Question: which of the 9 films with (110) faces has an electron affinity of 1.728 eV, within 0.100 eV? I calculate the electron affinity with r2SCAN in GPAW, one candidate at a time.

I collect the band gap of each candidate from earlier calculations in the table below.

| candidate | crystal structure | film | band gap (eV) |
|---|---|---|---|
| SnSeS(110) | Imma | 10.6 Å | 0.85 |
| InSb(110) | zinc blende | 13.8 Å | 0.79 |
| HgSe(110) | zinc blende | 13.0 Å | 0.57 |
| Na2Se(110) | antifluorite | 4.8 Å | 2.63 |
| Na2PtH6(110) | Fm-3m | 5.1 Å | 4.59 |
| SiGe(110) | zinc blende | 21.8 Å, H-capped | 0.98 |
| Al7As5N2(110) | – | 14 Å, N at the surface | 0.31 |
| SnS2(110) | I-42d | 9.7 Å | 1.96 |
| SiC(110) | zinc blende | 6.2 Å, H-capped | 2.89 |

My choice follows earlier results for films with (110) faces, in which a larger band gap mostly came with a smaller electron affinity.

1. I start with HgSe(110): 4.954 eV.
2. The result is too high. Next is SiC(110), with a band gap of 2.89 eV, which is larger. It gives 2.453 eV.
3. That is above the target. I move to a larger band gap and take Na2PtH6(110) (4.59 eV), which gives 1.797 eV.

That is the one. I stop here.